Search for the pressure that brings the density of Co4B3 (C2/c) to 7.959 g/cm³, within 0.020 g/cm³. The values are calculated with CHGNet 0.3.0 in the chgnet package. Only the following settings are available: 0, 2.5, 5, 7.5 and 10 GPa.

A first calculation at 0 GPa yields 7.630 g/cm³. Because pressure raises the density and the current value is too low, the next setting to try is 2.5 GPa. This yields 7.706 g/cm³. From the last two runs, a straight line puts the target at about 10.8 GPa. At 10 GPa the value is 7.945 g/cm³. This lies within the tolerance. The search ends.